Runs with PBEsol in VASP were carried out on Na3Bi2 (C2/c) to find the strain along [100] under uniaxial stress that gives a transverse strain of 0.334 %, within 0.070 %. Calculations can be carried out only at the following settings: -2.4, -1.2, +1.2 and +2.4 %.

A first run was made at +1.2 %, giving −0.353 %. The value obtained so far is too low. Since a crystal that is stretched in one direction usually shrinks across it, the next run is made with −2.4 %, which gives 0.757 %. A linear estimate from the last two runs places the target near −1.0 %. The closest available setting is −1.2 %, where 0.368 % was obtained. The tolerance is met, so the search is ended here.